The question here is at which thickness of a film with (11-20) faces the electron affinity of Cd4SeS3 (P3m1) reaches 4.10 eV, within 0.03 eV, and we answer it with PBE calculations in VASP. Keep in mind, though, that runs are possible at 4.2, 6.4, 8.5 and 10.6 Å and nowhere in between.

We start at 4.2 Å, which gives 3.79 eV. An extreme setting was tried first, and its value is too low. The search therefore moves to the remaining side, starting with 8.5 Å, which yields 4.27 eV. So the target lies between the results at 4.2 Å and 8.5 Å, and the next run goes at 6.4 Å, in between. It gives 4.09 eV. That is within the tolerance of the target, so the search stops here.